**Finding the pressure at which Hg2TeO3 (Pma2) has a desired lattice parameter a**

Calculations with PBE+D3(BJ) in VASP were used to locate the pressure at which the lattice parameter a of Hg2TeO3 (Pma2) came to 11.41 Å, within 0.01 Å. Only the settings 0, 0.5, 1, 1.5 and 2 GPa were available for the calculations.

The first run, at 1 GPa, gave 11.37 Å. The result was too low, so the next setting was taken on the side indicated by the relation that pressure usually shortens the lattice parameters. 0 GPa was then calculated, giving 11.50 Å. A straight line through the last two runs reached the target at about 0.69 GPa. The nearest available setting, 0.5 GPa, gave 11.43 Å. No available setting met the target. The target of 11.41 Å lay between the results for 0.5 GPa and 1 GPa, which are neighbouring settings, but neither result fell within the tolerance. The closest was 0.5 GPa, with 11.43 Å. Linear interpolation between the two results placed the target at about 0.67 GPa.